Among 12 crystals of three elements, a crystal with an effective hole mass of 1.39 mₑ, within 0.07 mₑ, was sought. Candidates were calculated one after another using AM05 in VASP. The following values of minimum direct gap, one per candidate, came from earlier calculations.

```
candidate,structure,minimum direct gap (eV)
Y3GaN4,P-43m,0.41
AlGa2Sb3,I-4m2,0.37
AlGa4P5,I-4m2,1.52
NaSnP,P6_3mc,1.21
Si10GeSn,Cm,0.77
CaCN2,R-3m,4.35
ZrSiC2,R3m,0.98
PbTiO3,cubic perovskite,1.55
BaMoS4,I4_1/a,1.12
La3YO6,P3m1,3.97
Ta2Pb2O7,Fd-3m,1.64
LuTaO4,P-4m2,2.84
```

Earlier results for crystals of three elements showed that those with a larger minimum direct gap mostly had a larger effective hole mass. This guided the choice of candidates.

The first candidate was La3YO6, with an effective hole mass of 2.12 mₑ. Being too high, the value called for a crystal with a smaller minimum direct gap. LuTaO4, at 2.84 eV, was chosen and gave 1.34 mₑ. LuTaO4 reached the target of 1.39 mₑ with a result of 1.34 mₑ.